Using VASP with RPBE+D3, candidates from 14 crystals that contain aluminium are calculated one by one until the minimum direct gap matches 2.047 eV within 0.100 eV.

For each candidate, the mean nearest-neighbour distance was obtained in earlier calculations. The values are collected here.

```
candidate          mean nearest-neighbour distance (Å)
Al2TeSe (R3m)                                   2.5621
AlP (zinc blende)                               2.3723
AlInP2 (Pmn2_1)                                 2.4136
AlGaIn2O6 (P-6m2)                               1.9869
Al2SbAs (P-4m2)                                 2.5462
AlN (wurtzite)                                  1.8940
Ga3AlAs4 (Amm2)                                 2.4720
InAlSb2 (Pmn2_1)                                2.7199
Al4SbAs3 (P3m1)                                 2.4981
AlP (wurtzite)                                  2.3709
AlB3As4 (P-43m)                                 2.1725
AlSb (wurtzite)                                 2.6824
Al2PCl (Pmn2_1)                                 2.2620
InAlSb2 (P-4m2)                                 2.7366
```

The choice is guided by earlier results for crystals that contain aluminium, where a smaller minimum direct gap is mostly found together with a larger mean nearest-neighbour distance.

1. First, AlB3As4 is calculated, giving 0.879 eV.
2. Too low. A smaller mean nearest-neighbour distance is needed, so AlN (1.8940 Å) is next, giving 4.229 eV.
3. The last two results, joined by a straight line, point to a mean nearest-neighbour distance of about 2.0754 Å. Of those left, AlGaIn2O6 with 1.9869 Å is nearest. It yields 1.992 eV.

Here the search ends, since this is the crystal we wanted.